## Adjustment of pressure to reach a set lattice parameter c for CrWO6 (P4/mmm)

Calculations with PBEsol in VASP 6.6.1 were used to find at which pressure the lattice parameter c of CrWO6 (P4/mmm) came to 7.3351 Å, within 0.0060 Å. Calculations could be carried out only at 0, 3, 6 and 12 GPa.

The first run, at 0 GPa, gave 7.3711 Å. The value so far was too high. Since pressure usually shortens the lattice parameters, the next run used 6 GPa, which gave 7.3088 Å. The straight line through the two most recent results crossed the target near 3.5 GPa. At 3 GPa, the nearest available setting, the result was 7.3391 Å. The result lay within the tolerance around the target of 7.3351 Å, so no further run was made.